Which pressure gives ZrNbCN (R3m) the wanted mean nearest-neighbour distance

At which pressure does the mean nearest-neighbour distance of ZrNbCN (R3m) reach 2.2496 Å, within 0.0010 Å? We answer this with MACE-MPA-0 calculations in MACE 0.3.16. Runs are only possible at the settings 0, 2.5, 5 and 10 GPa.

The first run, at 0 GPa, gives 2.2561 Å.

The value so far is too high. Since pressure usually brings the atoms closer together, the next setting is 2.5 GPa, which gives 2.2497 Å.

With this result inside the tolerance, the search is complete.